### Finding the pressure that gives RbC8 (Fddd) a desired lattice parameter a

Suppose we need the lattice parameter a of RbC8 (Fddd) to be 4.958 Å, within 0.004 Å. Calculations with r2SCAN in VASP tell us which pressure achieves this. Calculations are available only at the following settings: 0, 4, 8 and 16 GPa.

The search opens with a run at 4 GPa, which gives 4.931 Å.

The value so far is too low. Since pressure usually shortens the lattice parameters, the next setting to try is 0 GPa, which gives 4.956 Å.

The result lies within the tolerance of the target value, so no further runs are needed.